The question was at which biaxial strain in the (001) plane the in-plane stress of In2AuSb2 (P-1) would reach 1.315 GPa, within 0.100 GPa. Calculations with PBEsol in VASP were used to answer it. Calculations could be performed at -1.5, -0.75, +0.75 and +1.5 %, and at these settings alone.

The first run, at +1.5 %, gave 1.599 GPa.

Because more stretching needs more tensile stress, and the value up to this point was too high, +0.75 % was taken as the next setting. It yielded 0.867 GPa.

Although the target of 1.315 GPa lay between the results of the adjacent settings +0.75 % and +1.5 %, neither result fell within the tolerance. +1.5 % came closest, giving 1.599 GPa. Interpolating linearly between the two results, the target would have been reached at about +1.21 %.